Among 11 crystals that contain platinum, we look for one with a density within 0.30 g/cm³ of 8.09 g/cm³. Calculations with r2SCAN in VASP are run for one candidate at a time. We already know the mean atomic mass of each candidate. The values are these:

```
candidate           mean atomic mass (u)
CaCdPt2 (Heusler)                 135.66
Al3Ni2Pt (Fmm2)                    65.57
V6PdPt (P4/mmm)                    75.89
PdPtSiGe (Pm)                     100.55
AlCuPt2F12 (P-1)                   44.29
BaSrPt10 (P6/mmm)                 181.31
Ta6GaPt (Pm-3)                    168.81
Pt2WMo5 (P-4m2)                   131.72
TaPtGe (P4/nmm)                   149.55
Pd2Pt3RuSi3 (Amm2)                109.27
PtW2Ge5 (P4/mmm)                  115.74
```

Among crystals that contain platinum, a higher mean atomic mass mostly goes with a higher density, according to earlier results. We use this to choose the next candidate. The first candidate is Pd2Pt3RuSi3, with a density of 12.55 g/cm³. To bring the value down, we pick a crystal whose mean atomic mass is lower: AlCuPt2F12, at 44.29 u. The result is 6.01 g/cm³. From a straight line through the two latest results, we expect the target near a mean atomic mass of 64.96 u. The nearest remaining candidate is Al3Ni2Pt, with 65.57 u, which gives 8.16 g/cm³. This crystal meets the target of 8.09 g/cm³ within the tolerance, so it is the one we wanted.